## Screening crystals that contain cadmium for a target effective hole mass

Among 14 crystals that contain cadmium, which one has an effective hole mass of 0.564 mₑ? The tolerance is 0.040 mₑ. Candidates are calculated one after another with PBEsol in VASP. The table below gives the band gap of each candidate, taken from earlier calculations.

| candidate | band gap (eV) |
|---|---|
| MgCdGe2P4 (I-4) | 1.340 |
| MgCd3SiSnO8 (R3m) | 0.910 |
| LiInCd2Se4 (I-42m) | 1.114 |
| Cd6Te2SeS3 (Cm) | 0.509 |
| MgCdAs2O7 (C2) | 2.227 |
| Mg3CdH8 (Cmmm) | 2.113 |
| Zn3CdP8 (C222) | 0.787 |
| InCd2AgS4 (Pmn2_1) | 0.697 |
| BeCd3TeSe3 (P3m1) | 0.786 |
| Mg5Cd6HgTe6S6 (P31m) | 0.444 |
| Mg2Cd2TeSe3 (C2) | 1.361 |
| CdSi2SnO6 (C2/c) | 2.991 |
| MgZnCd2Te4 (I-4) | 1.172 |
| Cs2CdPbCl6 (Fm-3m) | 2.337 |

Earlier results for crystals that contain cadmium show that those with a larger band gap mostly have a larger effective hole mass. This trend guides the choice of candidates. Candidate one is Mg5Cd6HgTe6S6. Its calculated effective hole mass is 0.282 mₑ. This is too low. A crystal with a larger band gap is next: Zn3CdP8, with 0.787 eV. It gives 0.242 mₑ. Against the trend, Zn3CdP8 gives a result further from the target. The search goes on, with band gap as a guide but not a rule. Since the value was too low, I went for LiInCd2Se4, with a larger band gap of 1.114 eV. It came out at 0.303 mₑ. The target is estimated at a band gap of about 2.513 eV by a straight line through the last two points, and Cs2CdPbCl6, with 2.337 eV, is the closest remaining choice. It gives 0.566 mₑ. This is the crystal that was looked for. No further candidates need to be checked.